# Finding the share of Li replaced by Na at which Li2O (antifluorite) reaches a set density

Target: a density of 2.07 g/cm³, within 0.02 g/cm³, for Li2O (antifluorite). Setting varied: share of Li replaced by Na. Method: PBEsol+D3(BJ) in GPAW. Only the settings 0, 37.5, 62.5, 75 and 100 % can be computed.

A first calculation at 62.5 % returns 2.38 g/cm³. The value lies above the target. With one point the direction is unknown, so a second run follows at 37.5 %, giving 2.27 g/cm³.

Still short of the target after a step in the right direction. Going on to 0 % gives 2.08 g/cm³. This matches the target within the tolerance. The search ends here, after three runs.